**Share of In replaced by Al required for a target lattice parameter c in GaIn2As3 (Imm2)**

Calculations with PET-OMat-S in UPET are used to find the share of In replaced by Al at which GaIn2As3 (Imm2) has a lattice parameter c of 4.170 Å, within 0.010 Å. The available settings are limited to 0, 25, 50, 75 and 100 %.

At 75 %, a value of 4.111 Å is obtained in the first run. The value lies below the target. To establish the direction, a further run is made at 100 %, which gives 4.060 Å. By linear estimate, the target should be reached at about 46 %. The next run is therefore made at 50 %, which gives 4.164 Å. With this, 4.170 Å is reached within the tolerance, and no further setting is tried.